We search for the biaxial strain in the (001) plane that brings the volume per atom of CsO2 (I4/mmm) to 22.6 Å³, allowing 0.1 Å³, using AM05 in VASP. Calculations can be done at -2, -1, 0, +1 and +2 % only, which sets the resolution of the answer.

Starting from 0 %, the calculation returns 23.5 Å³. So far the result is too high. It is known that stretching a crystal usually gives it more volume. This points to -2 % as the next setting, which yields 22.6 Å³. With this, the target is met and the search is complete.